# Locating the thickness of a film with (110) faces that gives CdS (zinc blende) a chosen electron affinity

For CdS (zinc blende), the question is which thickness of a film with (110) faces gives an electron affinity of 4.39 eV, to within 0.03 eV. It is answered with PBEsol calculations in VASP 6.6.1. Only the following settings can be calculated: 6.2, 10.3, 14.4 and 18.6 Å.

A first run at 18.6 Å yields 4.66 eV. An extreme setting was tried first and gave too high a value. The remaining options all lie on one side, so 10.3 Å comes next: 4.40 eV. That meets the target of 4.39 eV within the tolerance, and the search stops after two runs.